For In3As2P (Imm2), we look for the biaxial strain in the (001) plane that gives a volume per atom of 26.73 Å³, to within 0.03 Å³. Each run is a PET-OMAD-S+D3(BJ) calculation in UPET 0.3.1. We can carry out runs at -1.6, -0.8, 0, +0.8 and +1.6 % and at no other settings.

At 0 %, the starting point, the result is 26.43 Å³. So far the value is too low. Physics gives a clear hint here: stretching a crystal usually gives it more volume. Following that hint, we move to +0.8 % and obtain 26.59 Å³. The last two points, joined by a straight line, reach the target at about +1.50 %. At +1.6 %, the nearest setting, the result is 26.74 Å³. We have our answer: +1.6 %, giving 26.74 Å³. It took three runs to get there.

The following table summarizes each run described so far, keeping the order in which they were made.

```
strain (%),volume per atom (Å³)
0,26.43
0.8,26.59
1.6,26.74
```